The aim is to find the biaxial strain in the (001) plane at which the volume per atom of CoNi3 (Cmmm) reaches 10.670 Å³, within 0.030 Å³. This is determined by calculations with PBEsol in VASP 6.6.1. No settings other than -2, -1, 0, +1 and +2 % are accessible in the calculations.

Starting at 0 % gave 10.371 Å³. It is known that stretching a crystal usually gives it more volume. Because the current value is too low, +2 % was chosen next, and it yielded 10.667 Å³. The target of 10.670 Å³ is thereby met within the tolerance, and the search was stopped.